To find where the band gap of SiGeSn2Se8 (single layer) equals 1.52 eV within 0.05 eV, we vary the share of Se replaced by S and calculate each setting with GLLB-SC in GPAW. We use crystal structures that were previously relaxed with PBE. We compute this quantity only at 0, 25, 50, 75 and 100 %.

The search begins at 50 %, which yields 1.00 eV. A second run at 25 % gives 0.83 eV. It is needed because the first value is too low and one run does not show which way to move. The last step goes the wrong way, so we move to 75 %, on the other side, which gives 1.20 eV. This moves toward the target without reaching it. A further step to 100 % gives 1.54 eV. This run satisfies the tolerance and completes the search.